Matching a wanted formation energy within crystals of space group I-4m2

The formation energy of 13 crystals of space group I-4m2 is to be calculated with SevenNet-l3i5 in SevenNet 0.13.0, one candidate at a time, until one meets -2.23 eV/atom within 0.10 eV/atom.

Earlier calculations provide the mean nearest-neighbour distance for every candidate, as summarised below.

```
candidate   mean nearest-neighbour distance (Å)
ZnHg2Te2Se                               2.7148
GeBi2Te4                                 3.0595
HfSi2SnO8                                1.7224
Zn5TeS4                                  2.4021
LaTaGe2O8                                1.8576
ZrSi2SnO8                                1.7269
Al5Sb3As2                                2.5958
BeHg2Te2Se                               2.6127
NiPtGe                                   2.4816
ZrHfGe2O8                                1.8268
GdFeCoGe2                                2.4963
ScAgSO                                   2.3446
Si9Ge                                    2.3746
```

The choice of candidates was guided by earlier results for crystals of space group I-4m2, in which a larger mean nearest-neighbour distance mostly came with a higher formation energy.

We begin with ZnHg2Te2Se, which gives -0.28 eV/atom.

Since the result lies above the target, we turn to a crystal with a smaller mean nearest-neighbour distance, namely LaTaGe2O8 (1.8576 Å), which yields -2.28 eV/atom.

Its value matches the target of -2.23 eV/atom within the tolerance, so this crystal is the one the search was looking for.